**Searching over the pressure for a target density in Fe2SiSn (P-6m2)**

For Fe2SiSn (P-6m2), which pressure gives a density of 7.52 g/cm³, to within 0.02 g/cm³? Calculations with PBEsol, run in the unnamed plane-wave code, will tell us. Calculations can only be run at the following settings: 0, 3, 6 and 9 GPa.

A first run at 0 GPa yields 7.38 g/cm³. At this stage the value is too low. We know that pressure raises the density, so we move to 6 GPa and obtain 7.64 g/cm³.

From a straight line through the two most recent points, the target lies near 3.2 GPa. At 3 GPa, the nearest available setting, the result is 7.51 g/cm³. The target of 7.52 g/cm³ is met within the tolerance, and the search ends here.